### Finding a target maximum zone-centre phonon frequency without LO shift among crystals that contain sulfur

Among 9 crystals that contain sulfur, one with a maximum zone-centre phonon frequency without LO shift of 193.3 cm⁻¹ (tolerance 10.0 cm⁻¹) is wanted. Candidates are calculated singly with PET-OMat-S in UPET. The bulk modulus of each candidate is known from earlier calculations:

| candidate | bulk modulus (GPa) |
|---|---|
| MoS2O9 (Cmmm) | 152.20 |
| Nb2InAsS4 (P-3m1) | 70.20 |
| In2S3 (R-3c) | 69.94 |
| Sn3Se2S (Immm) | 49.99 |
| Pb4TeSe2S (R3m) | 42.84 |
| Cd5Hg3SeS7 (R3m) | 50.21 |
| Cd3Hg2SeS4 (R3m) | 49.29 |
| AuIrS2 (R-3m) | 113.42 |
| Zn3Hg2S5 (R3m) | 58.42 |

The choice of candidate follows a trend seen in earlier results for crystals that contain sulfur: a higher bulk modulus mostly comes with a higher maximum zone-centre phonon frequency without LO shift.

The first candidate is In2S3, with a maximum zone-centre phonon frequency without LO shift of 316.8 cm⁻¹. Too high. The next candidate, Cd3Hg2SeS4, has a lower bulk modulus of 49.29 GPa and gives 276.0 cm⁻¹. That is too high, so a crystal with a lower bulk modulus comes next: Pb4TeSe2S, with a bulk modulus of 42.84 GPa. It gives 187.1 cm⁻¹. The search therefore ends here, with this crystal as the one sought.